### Selecting from crystals of space group P-3m1 a crystal of given density

Which of 12 crystals of space group P-3m1 has a density of 10.62 g/cm³, within 0.30 g/cm³? Calculations with r2SCAN in VASP 6.6.1 answer this, one candidate at a time. Each candidate's mean atomic mass is known beforehand, as the following table shows.

```
candidate    mean atomic mass (u)
Ba3Hf2SnO9                     69
Ba2Ti3PbO9                     51
Hf2TeN2                       103
La2O3                          65
Ta2Nb4C3                       86
BaAg2O2                        77
Hf3TiNb2N6                     71
Mg4ZnSnO6                      31
HfTa2SiC2                      99
Ti4Al2CN                       34
Mg2Cd4Se3S3                    69
Ca2NF                          28
```

The candidates are chosen with a rule drawn from earlier results for crystals of space group P-3m1, in which those with a higher mean atomic mass have mostly shown a higher density.

A first calculation, for Mg4ZnSnO6, gives 5.06 g/cm³.

The value is below the target, and the next candidate is therefore BaAg2O2, whose mean atomic mass of 77 u is higher. Its result is 7.30 g/cm³.

As the last result is too low, we move to Hf2TeN2, whose mean atomic mass is higher at 103 u, and obtain 10.48 g/cm³.

The value lies within the tolerance, so this is the crystal the search was meant to find.